**The biaxial strain in the (110) plane that gives CaTl2Si2 (P4mm) a chosen mean nearest-neighbour distance**

The target is a mean nearest-neighbour distance of 2.875 Å for CaTl2Si2 (P4mm), within 0.001 Å. The setting to vary is biaxial strain in the (110) plane. Each run uses PBE in GPAW. The settings at which a calculation may be performed are restricted to -1, -0.5, 0, +0.5 and +1 %.

The search begins at -1 %. There the value is 2.858 Å. So far the result was too low. It is known that stretching a crystal usually moves its atoms apart. That pointed to 0 % as the next setting. The run gave 2.869 Å. A linear estimate from the last two runs points to about +0.55 %. The run at +0.5 % is the nearest possible. Its value is 2.875 Å. The target is 2.875 Å, and this is within the tolerance. We stop here.

The next table gathers the runs. Each row is one run, in the order it was made.

```
strain (%)  mean nearest-neighbour distance (Å)
-1                                        2.858
0                                         2.869
0.5                                       2.875
```